Using VASP at the LDA level, we calculate the minimum optical phonon frequency of 12 crystals that contain silicon one at a time until a value of 80.38 cm⁻¹, within 6.00 cm⁻¹, is found. For each candidate, the bulk modulus is already available from earlier calculations and is reported below.

| candidate | structure | bulk modulus (GPa) |
|---|---|---|
| SiGe | R-3m | 85 |
| MoSiGe | I4mm | 205 |
| SiGeS4 | P-4m2 | 39 |
| SnSiO4 | I-4m2 | 199 |
| SiSn | Pmma | 63 |
| Si2Ge3Sn | Imm2 | 74 |
| HfSiO4 | Cmmm | 274 |
| Mg2SiGeO6 | R3 | 204 |
| SiPbO3 | cubic perovskite | 236 |
| MgSiO3 | C2/m | 152 |
| CaHfSi2 | Amm2 | 105 |
| Sc3AlSi | Pm-3m | 68 |

Earlier results for crystals that contain silicon indicate that those with a higher bulk modulus mostly also have a higher minimum optical phonon frequency, and this trend guides the choice of candidates. For the first candidate, Mg2SiGeO6, the calculated minimum optical phonon frequency is 251.84 cm⁻¹. With the value too high, a lower bulk modulus is sought, and SiGeS4 (39 GPa) is selected. It returns 45.05 cm⁻¹. A linear estimate based on the two latest results gives a bulk modulus of about 67 GPa. The closest remaining crystal, Sc3AlSi (68 GPa), yields 56.41 cm⁻¹. The last two results, joined by a straight line, point to a bulk modulus of about 129 GPa. Among the candidates left, MgSiO3 is nearest, with 152 GPa, and gives 155.90 cm⁻¹. A straight line through the last two results places the target at a bulk modulus of about 88 GPa. Of the remaining candidates, SiGe (85 GPa) comes closest and gives 76.49 cm⁻¹. Agreement with 80.38 cm⁻¹ is achieved within the tolerance, identifying this crystal as the one sought.